The aim is a crystal with a maximum zone-centre phonon frequency without LO shift of 519 cm⁻¹, within 10 cm⁻¹, chosen from 10 crystals that contain yttrium. Candidates are calculated one by one with SevenNet-0 in SevenNet 0.13.0. The table below lists the volume per atom of every candidate, taken from earlier calculations.

| candidate | structure | volume per atom (Å³) |
|---|---|---|
| Y2Sc3InN6 | Cm | 12.9 |
| Lu2YAlO6 | R-3 | 12.6 |
| NaYZn6P5 | I4mm | 19.2 |
| Y4ZnN4O | P-43m | 14.7 |
| NdY2ClO4 | P4/mmm | 18.0 |
| YNbInC | P6_3mc | 18.6 |
| La2YAlO6 | C2/m | 13.4 |
| YSc2Ga2N5 | Immm | 11.7 |
| YTaO4 | Cmmm | 13.7 |
| YScAl2As4 | I4/mmm | 21.4 |

Among crystals that contain yttrium, a larger volume per atom has mostly gone with a lower maximum zone-centre phonon frequency without LO shift in earlier results, so I let that steer the search. For YNbInC, the first candidate, I find 454 cm⁻¹. The result is too low. The next candidate should have a smaller volume per atom, so I take NdY2ClO4, with 18.0 Å³, and obtain 520 cm⁻¹. This is near enough to 519 cm⁻¹, and I take this crystal as the one sought.